# A survey of crystals that contain nitrogen for a target density

Among 12 crystals that contain nitrogen, we seek one whose density is 4.89 g/cm³ within 0.20 g/cm³, calculating candidates one by one with PBEsol in the unnamed plane-wave code. The table below gives the mean atomic mass of each candidate, which is known in advance.

```
candidate         mean atomic mass (u)
HfTi3CN3 (Amm2)                     47
Ti2Cr2MoN5 (R3m)                    37
TaNb2N3 (C2/m)                      68
TaMo2N3 (P-3m1)                     69
AlGaSbN (P222_1)                    58
TiW2N3 (P-6m2)                      76
WMo7N8 (P3m1)                       60
CaPdBN (P4/nmm)                     43
Y3Sc2InN6 (P3m1)                    46
Al2InBN4 (P-42m)                    29
Sc2InN3 (P4/mmm)                    41
In3PN2 (P3m1)                       67
```

For crystals that contain nitrogen, previous results indicate that the density tends to be higher when the mean atomic mass is higher. This tendency informs which candidate is tried.

The first candidate is AlGaSbN, whose density comes out at 5.29 g/cm³.

Being too high, the result points towards a lower mean atomic mass. The choice falls on HfTi3CN3 (47 u), which gives 7.79 g/cm³.

That HfTi3CN3 moves the result away from the target indicates that the mean atomic mass is only a partial guide. The search is continued. The next candidate, Al2InBN4, has a lower mean atomic mass, namely 29 u, since the last result was too high. Its value is 4.79 g/cm³.

As the value lies within the tolerance of the target, this crystal is the one sought, found after three runs.